Which of 8 crystals of space group R-3 that contain chlorine has a formation energy of -0.9423 eV/atom, to within 0.0100 eV/atom? To answer this, candidates are calculated one after another with PBE in Quantum ESPRESSO 7.5. For all candidates, the mean atomic mass is available in advance, as shown below.

| candidate | mean atomic mass (u) |
|---|---|
| Ga7CCl12 | 46.27 |
| ZnSiCl6 | 38.27 |
| ScAlCl6 | 35.58 |
| In7CCl12 | 62.06 |
| ZnSnCl6 | 49.60 |
| Al7CCl12 | 31.31 |
| CaPdCl6 | 44.90 |
| ZnPbCl6 | 60.66 |

Earlier results for crystals of space group R-3 that contain chlorine show that those with a higher mean atomic mass mostly have a higher formation energy. This guides the choice of candidates.

For ZnPbCl6, the first candidate, the formation energy comes out as -0.7622 eV/atom.

Since the result is too high, the search moves to a lower mean atomic mass. The candidate ZnSnCl6, whose mean atomic mass is 49.60 u, gives -0.9283 eV/atom.

The last two results, joined by a straight line, point to a mean atomic mass of about 48.67 u. Calculation for the nearest remaining candidate, Ga7CCl12 with 46.27 u, returns -0.6572 eV/atom.

For Ga7CCl12 the result departs from the target rather than approaching it. The mean atomic mass therefore cannot be the sole guide, and further candidates are examined. As the result exceeds the target, the next candidate should have a lower mean atomic mass. ZnSiCl6, at 38.27 u, is chosen and yields -0.9465 eV/atom.

The search among the crystals is therefore complete, with this crystal meeting the target of -0.9423 eV/atom.